Matching a wanted minimum direct gap among crystals of space group Cm

The question is which of 10 crystals of space group Cm reaches a minimum direct gap of 4.7 eV, within 0.1 eV. We answer it by calculating one candidate after the other with HSE06 in the unnamed code. The crystal structures used here had been relaxed beforehand with PBEsol.

Each candidate's mean atomic mass is already available. The table below collects these values.

```
candidate	mean atomic mass (u)
Cs4P2S5	69
AlIn5As2P4	73
ZnCd3HgSe5	100
MgZn4Cd3O8	47
AlGa2InO6	38
Al2GaInSe6	71
B4SbAsP2	38
ZnCd3HgS5	76
Mg5ZnO6	24
B3SbAsP	43
```

For crystals of space group Cm, earlier results suggest that mean atomic mass and minimum direct gap mostly move in opposite directions. A candidate with a higher mean atomic mass is therefore likely to have a smaller minimum direct gap, and we choose accordingly.

The first candidate is Cs4P2S5, and its minimum direct gap comes out as 3.1 eV.

The value lies below the target. Moving to a lower mean atomic mass, we calculate AlGa2InO6, whose mean atomic mass is 38 u, and get 4.1 eV.

We fall short of the target, so the next candidate is Mg5ZnO6, with a lower mean atomic mass of 24 u. Its result is 4.7 eV.

That is close enough to the target of 4.7 eV, so this crystal is our answer.